**Controlling the volume per atom of AlAs (zinc blende) with the pressure: a worked exercise**

The task is to find the pressure that brings the volume per atom of AlAs (zinc blende) to 23.585 Å³, within 0.090 Å³. Each run is a calculation with PBE in Quantum ESPRESSO. Only the settings 0, 2, 4 and 6 GPa are available for the calculations.

Step 1: run at 6 GPa. The value is 21.842 Å³. Physics helps here: pressure lowers the volume per atom. The current value is too low. So we move to 4 GPa. Its result is 22.345 Å³.

From the last two points, a straight line predicts the target at roughly -0.9 GPa. We choose 0 GPa, which is closest. The result is 23.563 Å³. The value matches the target within the tolerance. The search is complete after three runs.